The aim is to find the thickness of a film with (100) faces for which Al3Ru4Mo (I4/mmm) has a work function of 4.807 eV, with a tolerance of 0.007 eV. Each run is a calculation with HSE06 in the unnamed code. Before these calculations, all structures had been relaxed with r2SCAN. Results can be looked up for the settings 4.2, 6.4, 8.5 and 10.6 Å, but not for any intermediate setting.

The first run, at 4.2 Å, gives 4.687 eV. The first run was made at an extreme setting, and the result was below the target. Only one side of the range is left to try. With 6.4 Å the value is 4.807 eV. This is within tolerance: 4.807 eV at 6.4 Å. The search took two runs.